The biaxial strain in the (100) plane at which the density of HfTiMo2Si8 (Pm) reaches 5.939 g/cm³, within 0.010 g/cm³, was determined by calculations with r2SCAN in the unnamed plane-wave code. Calculations are restricted to the settings -1.6, -0.8, 0, +0.8 and +1.6 %, and no others can be run.

The search was started at 0 %, where 6.040 g/cm³ was obtained. It is known that stretching a crystal usually lowers its density. With the current value too high, the search was therefore moved to +1.6 %, where 5.932 g/cm³ was found. This agrees with the target of 5.939 g/cm³ within the tolerance. In total, two runs were made.